### Finding the biaxial strain in the (0001) plane that gives AlIn3P4 (R3m) a chosen density

We look for the biaxial strain in the (0001) plane at which the density of AlIn3P4 (R3m) reaches 4.15 g/cm³ within 0.01 g/cm³, and answer this with GFN1-xTB calculations in tblite 0.8.0. Only the settings -2, -1, 0, +1 and +2 % are open to calculation.

The search begins at 0 %, where the result is 4.09 g/cm³.

So far the result is too low, and stretching a crystal usually lowers its density. The search therefore continues with -1 % and obtains 4.15 g/cm³.

This value, 4.15 g/cm³ at -1 %, falls within the tolerance, so two runs suffice to reach 4.15 g/cm³.